## Selecting from films with (0001) faces by ionisation energy

We search among 11 films with (0001) faces for one with an ionisation energy of 3.2 eV within 0.2 eV, computing one candidate at a time with PBE in CP2K 2026.2. The structures come from a prior relaxation with PBEsol. Before the search starts, we list the band gap of each candidate from earlier calculations.

```
candidate        crystal structure                   film  band gap (eV)
LiNbO3(0001)                   R-3                  9.4 Å          4.048
Si15P2N18(0001)                  –  7 Å, P at the surface          1.453
In2O3(0001)                   R-3c                  9.7 Å          1.458
Ga2O3(0001)                   R-3c                  6.7 Å          3.123
AlGaO3(0001)                   R-3                 17.7 Å          3.827
Sr3AlN3(0001)               P6_3/m                 13.3 Å          0.655
Sr3GaN3(0001)               P6_3/m                  5.4 Å          0.889
LaCl3(0001)                 P6_3/m                  6.5 Å          4.062
MgTiO3(0001)                   R-3                 18.5 Å          3.590
YGa3O6(0001)                     –  9 Å, Y at the surface          1.657
Na3Sb(0001)               P6_3/mmc                 18.9 Å          0.579
```

Earlier results indicate that, among films with (0001) faces, the ionisation energy is mostly higher when the band gap is larger. We let this guide the search.

Candidate one is Na3Sb(0001), which yields 2.9 eV. This is too low, so we take a crystal with a larger band gap next: Sr3GaN3(0001), whose band gap is 0.889 eV. It gives 3.3 eV. That is within the tolerance, so the search has found its crystal.